At which biaxial strain in the (001) plane does Al4Ga2AsP5 (Cm) have a density of 3.10 g/cm³? A deviation of up to 0.01 g/cm³ is accepted. The search uses r2SCAN calculations run in VASP 6.6.1. Calculations can be performed at 0, +1, +2 and +3 % and at no other setting.

Run 1: 0 %. Result: 3.18 g/cm³. The current value is too high. It is known that stretching a crystal usually lowers its density. The next setting is chosen on that basis. The run uses +1 %. It gives 3.14 g/cm³. By a straight line through the last two points, the target lies near +2.0 %. +2 % is the nearest setting available. It yields 3.10 g/cm³. The tolerance is met. The search concludes with three runs in total.